Using PBEsol in the unnamed plane-wave code, we look for the share of Al replaced by In that brings the Young's modulus of AlN (zinc blende) to 239.6 GPa, with a tolerance of 8.0 GPa. The available settings are limited to 0, 25, 50, 75 and 100 %.

At 75 %, the first calculation yields 169.4 GPa. Too low so far. To see which way the value moves, we make a second run at 100 %, which gives 139.6 GPa.

A linear estimate from the last two runs points to about 16 %. The nearest setting we can use is 25 %, and it gives 244.8 GPa. This is close enough to the target, and no further runs are needed.

For reference, here are all of these runs again, in the order they were carried out.

| share replaced (%) | Young's modulus (GPa) |
|---|---|
| 75 | 169.4 |
| 100 | 139.6 |
| 25 | 244.8 |